It was to be determined at which biaxial strain in the (11-20) plane the minimum direct gap of SiO2 (P6_222) comes to 5.594 eV within 0.010 eV. Calculations were performed with VASP 6.6.1 at the PBEsol level. No runs can be carried out except at -3, -1.5, 0 and +1.5 %.

The search was started at 0 %. The result was 5.725 eV. With the value above the target and only one run available, a second point was required. At -1.5 %, 5.800 eV was obtained. A linear estimate from the two most recent runs gives about +2.6 %. Since +1.5 % is the nearest available setting, it was used. The result was 5.597 eV. The target of 5.594 eV is thus met within the tolerance, and the search is ended after three runs.